Using CP2K with PBE, the search determines the biaxial strain in the (0001) plane at which the band gap of SiO2 (P3_221) equals 6.24 eV, within a tolerance of 0.01 eV. No runs can be made between the listed settings, which are -2, -1, 0, +1 and +2 %.

The search begins at 0 %, where the calculation gives 6.20 eV. This is too low, and a single run does not show which way the setting should move, so a second run follows at -2 %. It gives 6.27 eV. A straight line through the last two runs reaches the target at about -1.1 %. The nearest available setting is -1 %, which gives 6.24 eV. This result lies within the tolerance around the target of 6.24 eV, so the search stops here after three runs.